## Matching a wanted volume per atom across crystals that contain aluminium

The task: find one of 9 crystals that contain aluminium whose volume per atom is 15.32 Å³, within 0.30 Å³. We calculate candidates one by one with PBE in SIESTA. The mean atomic mass needs no new calculation. The table shows it for each candidate.

```
candidate,mean atomic mass (u)
AlGaInN3 (Cm),42.3
BaLuAl4Ge4 (P2/m),71.1
AlCuRh (Fmmm),64.5
AlGaAsN (Pmm2),46.4
AlGaP2O8 (C2),23.9
Al2GaIn3As3N3 (Cm),61.2
ZnAl2 (CdI2 type),39.8
TaAl2 (Cmmm),78.3
SrLaAlO4 (I4mm),45.4
```

Earlier data on crystals that contain aluminium show a trend. Those with a higher mean atomic mass mostly also have a larger volume per atom. We let this trend guide the search.

The first candidate is AlGaAsN. Its volume per atom comes out as 16.86 Å³.

We need a lower value, so we move to a lower mean atomic mass. ZnAl2 has 39.8 u and gives 15.83 Å³.

Above the target. Next comes AlGaP2O8, with a lower mean atomic mass of 23.9 u. It gives 14.03 Å³.

The search ends here without a match. The results so far and the search rule place the wanted mean atomic mass between 23.9 u and 39.8 u. No untried candidate falls in that range. The closest result is that of ZnAl2, with 15.83 Å³.